The question here is which biaxial strain in the (001) plane brings the density of Ti2VWS8 (Cmm2) to 4.286 g/cm³ within 0.010 g/cm³. It is answered with PET-MAD-S 1.6 calculations in UPET 0.3.1. At settings other than 0, +1.2, +2.4 and +3.6 %, no runs could be done.

We start at +2.4 %, which gives 4.225 g/cm³.

Up to this point the value was too low. It is known that stretching a crystal usually lowers its density, so the search moved to +1.2 % and obtained 4.291 g/cm³.

The difference from the target is within the tolerance, and the search was complete after two runs.